Calculations with r2SCAN, performed with GPAW, are used to establish at which pressure the maximum zone-centre phonon frequency without LO shift of Rh (hcp) comes to 245 cm⁻¹ within 1 cm⁻¹. The settings open to calculation are restricted to 0, 1.5, 3, 4.5 and 6 GPa.

The first run, at 4.5 GPa, gives 251 cm⁻¹. Because the value is too high and the direction of the required change is not yet known, a second calculation is performed at 1.5 GPa. The result is 245 cm⁻¹. Since this falls within the tolerance, the search is complete, two runs having been made.